This part records a search among 8 crystals of three elements for a bulk modulus of 44.70 GPa, within 1.00 GPa. Each candidate was calculated on its own with revPBE+D3 in SIESTA.

For reference, this table shows the formation energy of each candidate from earlier calculations.

```
candidate  structure  formation energy (eV/atom)
GaIn3Sb4       P-43m                     −0.1475
GaIn2Sb3       I-4m2                     −0.1542
GaIn2As3       I-4m2                     −0.3000
Zn2CdTe3      C222_1                     −0.3050
Na9SbP2         Immm                     −0.3626
GaIn3As4       P-43m                     −0.2865
Al5BiP4          I-4                     −0.4765
Sr2CaO3        P-3m1                     −2.9471
```

The choice of candidates follows earlier results for crystals of three elements: there, those whose formation energy is higher mostly have a bulk modulus that is lower.

The search began with GaIn2As3, which gave a bulk modulus of 57.15 GPa.

To bring the value down, I turned to a crystal with a higher formation energy. That was GaIn3Sb4, at −0.1475 eV/atom, which gave 44.87 GPa.

With this result within the tolerance, the search is over after two runs, and this is the crystal I was after.